# Finding the biaxial strain in the (001) plane that gives Si5GeN8 (Pm) a chosen minimum direct gap

The task is to find the biaxial strain in the (001) plane at which the minimum direct gap of Si5GeN8 (Pm) reaches 5.37 eV, within 0.02 eV. We answer this with mBJ calculations in VASP 6.6.1. All structures were first relaxed with r2SCAN and then used as they were. In this workflow the setting can take the values -2, -1, 0, +1 and +2 % and nothing in between.

The first run, at 0 %, gives 5.60 eV. This is above the target, and one run does not show which way to go, so a second run is made at -1 %. It gives 5.67 eV.

Since the last step went the wrong way, we switch to +1 % and get 5.49 eV. A linear estimate based on the last two runs points to about +2.3 %. At +2 %, the closest setting available, we obtain 5.36 eV. Since this is close enough to 5.37 eV, within the tolerance, no further runs are needed. The search took four runs in total.